**Finding the pressure that gives Au4NF (P-43m) a target maximum zone-centre phonon frequency without LO shift**

At which pressure does the maximum zone-centre phonon frequency without LO shift of Au4NF (P-43m) come to 700.62 cm⁻¹, within 3.00 cm⁻¹? To answer this, PET-MAD-S 1.6 calculations are run in UPET at several settings. The set of settings for which runs can be carried out is fixed to 0, 2.5, 5 and 10 GPa.

Starting at 0 GPa, the calculation returns 666.40 cm⁻¹. Because the first run was made at an extreme setting and came out too low, every remaining choice lies on one side of it. The workflow therefore moves to 5 GPa, and this run returns 702.68 cm⁻¹. This result is within the tolerance, so the search ends here.